## Strain along [11-20] under uniaxial stress and the mean nearest-neighbour distance of Zr2HfSe3S3 (P3m1)

The question addressed here is at which strain along [11-20] under uniaxial stress the mean nearest-neighbour distance of Zr2HfSe3S3 (P3m1) comes to 2.5728 Å within 0.0010 Å. Calculations with PET-MAD-S 1.6+D3(BJ) in UPET provide the answer. Runs can be carried out at -4.5, -3, -1.5 and 0 %, and at no other setting.

At 0 %, the initial run gives 2.5988 Å. Physical reasoning fixes the next step. The present value is too high, and stretching a crystal usually moves its atoms apart, so the search continues with −3 %, giving 2.5813 Å. A linear estimate from the last two results places the target near −4.5 %. The closest setting available, −4.5 %, yields 2.5734 Å. This value lies within the tolerance of the target, so the search stops here.